Which of 10 crystals that contain zinc has a band gap of 3.364 eV, within 0.100 eV? The band gap is calculated with MN15-L in VASP 6.6.1, one candidate at a time. Before these calculations, the structures had been relaxed with another method, r2SCAN.

The following table gives the known mean atomic mass of every candidate.

| candidate | structure | mean atomic mass (u) |
|---|---|---|
| ZnPb3S4 | Pm-3m | 102 |
| ZnHgSeS | R3m | 94 |
| ZnS | rock salt | 49 |
| ZnSnO3 | R3c | 46 |
| MgZnSeS | R3m | 50 |
| ZnGeO3 | R-3 | 37 |
| Zn3PbS4 | Pm-3m | 66 |
| ZnCdSeS | R3m | 72 |
| HgZnTe2 | P3m1 | 130 |
| ZnPbS2 | P4/mmm | 84 |

To choose among the candidates, we use what earlier results for crystals that contain zinc show: a higher mean atomic mass mostly comes with a smaller band gap.

The first calculation, for MgZnSeS, gives a band gap of 2.775 eV. Because this is too low, we try ZnGeO3, which has a lower mean atomic mass (37 u), and obtain 3.379 eV. This is close enough to 3.364 eV, so this crystal is the answer to the search.